### Screening crystals of space group P-6m2 for a given effective hole mass

We search 14 crystals of space group P-6m2 for an effective hole mass of 0.458 mₑ, within 0.060 mₑ, calculating one candidate at a time with PBE+D3(BJ) in Quantum ESPRESSO.

Known from earlier work, the minimum direct gap of each candidate is shown below.

```
candidate   minimum direct gap (eV)
B2PN                            0.4
B6PN5                           0.5
Al2SeS                          2.3
AlB7P8                          0.7
Al6PN5                          1.5
Na2Be2SbAs                      1.2
AlB7As8                         0.5
Al4PN3                          1.5
AlGaB2N4                        2.3
Al2PN                           0.6
Li2Be2SbAs                      1.3
K2Be2SbAs                       0.7
AlGa5N6                         1.7
Al2GaBN4                        1.9
```

Among crystals of space group P-6m2, a larger minimum direct gap has mostly gone with a larger effective hole mass in earlier results, and the search uses this.

First comes Al2GaBN4, whose effective hole mass is 0.530 mₑ.

The result is above the target. We turn to Al6PN5, whose minimum direct gap is smaller at 1.5 eV, and obtain 1.597 mₑ.

For Al6PN5 the value went the wrong way, although the rule of thumb suggested otherwise. The minimum direct gap alone does not decide the outcome. Since the value exceeds the target, B2PN follows, with a smaller minimum direct gap of 0.4 eV. It yields 0.105 mₑ.

The last value is too low. A larger minimum direct gap points to AlB7P8, at 0.7 eV, which gives 0.461 mₑ.

That settles the search: this crystal is the one wanted.